**Finding the biaxial strain in the (001) plane for a set band gap in SrCa3Zn2N4 (Amm2)**

At which biaxial strain in the (001) plane does the band gap of SrCa3Zn2N4 (Amm2) come to 1.11 eV, within 0.01 eV? Calculations with r2SCAN in VASP 6.6.1 answer this. Runs are possible at -0.75, 0, +0.75 and +1.5 % only.

The first run, at 0 %, gives 1.03 eV. Too low so far. Since one run cannot show the direction, the search tries +0.75 % next, which gives 1.07 eV. The last two runs, joined by a straight line, point to about +1.50 %. The search takes +1.5 %, the nearest available, and obtains 1.11 eV. This result is close enough to 1.11 eV, and the search ends after three runs.